Calculations with MACE-MPA-0, run in MACE, were used to find the share of Nb replaced by Ta that brings the shear modulus of Nb3AsP2 (Cm) to 117.3 GPa, allowing a deviation of 0.6 GPa. Calculations for this entry are available only at 33.3, 50, 83.3 and 100 %.

The search begins at 83.3 %, where the result is 124.5 GPa. This is too high, and since a single run does not show which way to go, a second one is made at 33.3 %, giving 113.1 GPa.

A straight line through the last two runs reaches the target at about 52 %. The nearest available setting is 50 %, which gives 117.4 GPa. This result lies within the tolerance, and the search ends.